The biaxial strain in the (11-20) plane required for the density of PbSb2O6 (P-31m) to reach 6.616 g/cm³, within a tolerance of 0.006 g/cm³, is located by a series of PBE runs in VASP 6.6.1. The accessible settings were limited to 0, +0.5, +1 and +1.5 %, and no intermediate values were considered.

The first run, at +1 %, gives 6.533 g/cm³. Because stretching a crystal usually lowers its density and the current value was too low, +0.5 % was chosen for the next run, giving 6.573 g/cm³. A straight line through the last two runs reaches the target at about -0.04 %. The nearest available setting, 0 %, gives 6.614 g/cm³. This result is within the tolerance, so the search was concluded.